I look among 13 crystals of space group I-4m2 for one with an electron mean free path at 300 K of 9.51 nm, within 0.50 nm. Each candidate is calculated separately with PBEsol in the unnamed plane-wave code. From earlier calculations I already know the Fermi velocity of every candidate:

| candidate | mean Fermi velocity (×10⁵ m/s) |
|---|---|
| TiCu2Ag | 2.8 |
| TiAl2Ag | 3.8 |
| TiAl2Ir | 4.4 |
| Cu2AgIr | 2.6 |
| AlCu2Pt | 7.9 |
| AlCuRu2 | 2.6 |
| TiGa2Ag | 4.2 |
| TiCuAgRu | 3.0 |
| InNiAu2 | 6.6 |
| TiNbAl2 | 3.3 |
| CoCuRhMo | 3.0 |
| PdPtGe | 9.8 |
| InAgAu2 | 10.9 |

Earlier results for crystals of space group I-4m2 show that those with a higher Fermi velocity mostly have a longer electron mean free path at 300 K. I use this to choose the next candidate.

Starting with InAgAu2, I find 13.31 nm. Since the value is too high, I move to PdPtGe, whose Fermi velocity is lower at 9.8 ×10⁵ m/s. The result is 22.65 nm. With PdPtGe I am further from the target than before, against the rule of thumb. Fermi velocity is not all that matters here, and I keep searching. I need a lower value, so I go to a crystal with a lower Fermi velocity. For TiAl2Ag, with 3.8 ×10⁵ m/s, I get 3.93 nm. Since the value is too low, I move to InNiAu2, whose Fermi velocity is higher at 6.6 ×10⁵ m/s. The result is 9.38 nm. That fits 9.51 nm within the tolerance, and the search ends after four runs.